Target: formation energy of -3.13 eV/atom (tolerance 0.10 eV/atom). Candidates: 15 crystals that contain germanium. Method: MACE-MPA-0, MACE, one candidate per run.

Values of the volume per atom, known from earlier calculations, are:

| candidate | structure | volume per atom (Å³) |
|---|---|---|
| Si5Ge2Sn3 | Cm | 24.796 |
| GeSnO4 | Pmn2_1 | 11.135 |
| GeSe4C | Cc | 28.637 |
| HfGeO4 | C2/m | 13.066 |
| Hf2TiGeO8 | P-42m | 10.493 |
| Zn4SiGeSn2O12 | R3 | 10.505 |
| Zr2HfGeO8 | Amm2 | 11.370 |
| Sc2GeTe2Se2 | Pmm2 | 26.766 |
| MgZnGe2O4 | Cm | 13.527 |
| Si2Ge3Pb | I-4m2 | 24.649 |
| Ge3Sn4C | Amm2 | 25.765 |
| TiGe2SnO6 | P4/mmm | 12.518 |
| Si2GeSnPbC3 | Pm | 16.193 |
| Cd2GeSnAsP3 | Pc | 25.821 |
| HfGeN2 | P4/nmm | 13.446 |

Among crystals that contain germanium, a larger volume per atom has mostly gone with a higher formation energy in earlier results, and the search uses this. The search starts with HfGeO4, which gives -2.69 eV/atom. Above target. A candidate with a smaller volume per atom is taken: Zn4SiGeSn2O12, volume per atom = 10.505 Å³, giving -1.78 eV/atom. For Zn4SiGeSn2O12, the deviation from the target increased despite the trend in volume per atom. The rule of thumb does not hold in every case. Since the value is above the target, Hf2TiGeO8 is chosen for its smaller volume per atom (10.493 Å³). Result: -3.08 eV/atom. The crystal sought has been found, after three runs.